The aim here is to find the biaxial strain in the (11-20) plane at which the density of Y2SO2 (P-3m1) reaches 4.728 g/cm³, to within 0.009 g/cm³. This was done with calculations using PBE in Quantum ESPRESSO. For this part of the report, the only settings that could be modelled were -1, 0, +1 and +2 %.

Starting at 0 % gives a value of 4.840 g/cm³.

It is known that stretching a crystal usually lowers its density. As the result up to this point was too high, this pointed towards +1 %, which gave 4.782 g/cm³.

A linear estimate from the last two runs puts the target at roughly +1.9 %, so the next run was at +2 %, the closest setting available. It gives 4.723 g/cm³.

The result is within the tolerance of the target, so the search finished after three runs.